# Biaxial strain in the (0001) plane and the elastic constant C13 of ZnO (wurtzite)

Question: at which biaxial strain in the (0001) plane does the elastic constant C13 of ZnO (wurtzite) reach 114.9 GPa, within 0.6 GPa? Calculations with PBEsol in Quantum ESPRESSO answer it. The set of possible settings is fixed. It consists of -1, -0.5, 0, +0.5 and +1 %.

At 0 %, the first run gives 111.9 GPa. Too low. A single run cannot tell which way to go. The next run is at +0.5 %: 109.1 GPa. By a linear estimate the target lies near −0.54 %. The nearest setting available is −0.5 %. Result: 114.8 GPa. This lies within the tolerance. The search ends.